Screening films that contain germanium for a chosen ionisation energy

Among 10 films that contain germanium, one with an ionisation energy of 8.464 eV, within 0.040 eV, is sought. Candidates are calculated one at a time with r2SCAN in the unnamed plane-wave code. The structures were relaxed beforehand with PBE.

Known values of band gap from earlier calculations:

| candidate | crystal structure | film | band gap (eV) |
|---|---|---|---|
| Ge4Sn(100) | C2/m | 18.2 Å, H-capped | 0.295 |
| Ge2BiSbTe5(010) | Cm | 6.2 Å | 0.941 |
| Si2GeC(100) | Pmn2_1 | 6.7 Å | 0.752 |
| GeO2(110) | rutile | 6.3 Å | 2.274 |
| Ag4GeCS6(010) | Cm | 17.7 Å | 0.989 |
| Si4Ge2SnC3(11-20) | R3m | 3.5 Å | 0.746 |
| SiGe2Pb(010) | Cm | 4.2 Å | 0.485 |
| Cu2GeSe3(100) | Imm2 | 4.0 Å | 0.759 |
| Si3Ge3Sn2C2(010) | Cm | 3.8 Å | 0.954 |
| AuGe2SbTe5(11-20) | P3m1 | 8.6 Å | 0.462 |

For films that contain germanium, earlier results link a larger band gap to a higher ionisation energy in most cases, which guides the choice of candidate.

First comes SiGe2Pb(010), which gives 4.809 eV.

Too low. Moving to a larger band gap, the next candidate is Ag4GeCS6(010) (0.989 eV), which yields 5.727 eV.

The value is too low, so GeO2(110) is tried next for its larger band gap of 2.274 eV. It gives 8.475 eV.

Being close enough to 8.464 eV, this crystal ends the search.